The aim here is a minimum direct gap of 2.296 eV for Al2GaInO6 (Cm), to within 0.010 eV, by adjusting the biaxial strain in the (010) plane. Each trial is a calculation with PBEsol in the unnamed plane-wave code. It helps to keep in mind that the calculations cover just -0.8, 0, +0.8 and +1.6 %, and nothing beyond these settings.

The search opens at 0 %, with a result of 2.459 eV. Since the result lies above the target and one run says nothing about the trend, a second run follows at +1.6 %. The result is 2.290 eV. This result is within the tolerance, which brings the search to an end.